# Screening films with (110) faces that contain ruthenium for a specified surface energy

This record addresses the following question: which of 10 films with (110) faces that contain ruthenium has a surface energy of 2.56 J/m², within 0.05 J/m²? The surface energy is calculated for one candidate at a time with PET-OMAD-S in UPET 0.3.1. Earlier calculations give the following values of mean nearest-neighbour distance for the candidates.

| candidate | crystal structure | film | mean nearest-neighbour distance (Å) |
|---|---|---|---|
| Ru(110) | fcc | 13.2 Å | 2.59 |
| RuO2(110) | Pa-3 | 3.4 Å | 1.87 |
| ZnRu2Si(110) | P4/mmm | 8.2 Å | 2.48 |
| AlRu(110) | CsCl type | 4.2 Å | 2.54 |
| TiAlRu2(110) | P4/mmm | 10.7 Å | 2.57 |
| Ta3Ru(110) | P4/mmm | 4.5 Å | 2.58 |
| TiAlAgRu(110) | F-43m | 4.4 Å | 2.49 |
| TiTaRu2(110) | P4/mmm | 6.6 Å | 2.64 |
| MgZrGaRu(110) | F-43m | 4.5 Å | 2.55 |
| LiGa2Ru(110) | Heusler | 4.3 Å | 2.52 |

For films with (110) faces that contain ruthenium, earlier results indicate that mean nearest-neighbour distance and surface energy mostly rise together. Candidates with a larger mean nearest-neighbour distance are therefore expected to have a higher surface energy.

The first candidate is MgZrGaRu(110), with a surface energy of 1.32 J/m².

Since the result is below target, Ru(110) is chosen for its larger mean nearest-neighbour distance of 2.59 Å. It gives 3.17 J/m².

To bring the result down, a crystal with a smaller mean nearest-neighbour distance is chosen, namely TiAlRu2(110) at 2.57 Å, and it yields 2.55 J/m².

The search therefore ends with this crystal, having required three runs in total.